For GaAlN2 (P3m1), the biaxial strain in the (10-10) plane is sought that brings the band gap to 3.942 eV, within 0.010 eV, using HSE06@PBE calculations in GPAW. Structures come from a prior relaxation with PBE. Calculations are available only at -2.4, -1.6, -0.8 and 0 %.

Starting at -2.4 %, the value is 4.066 eV. The opening run, at an extreme setting, gave too high a value. That leaves settings on a single side. Next is -0.8 %, with a result of 3.942 eV. The result lies close enough to 3.942 eV, within the tolerance, and the search is complete.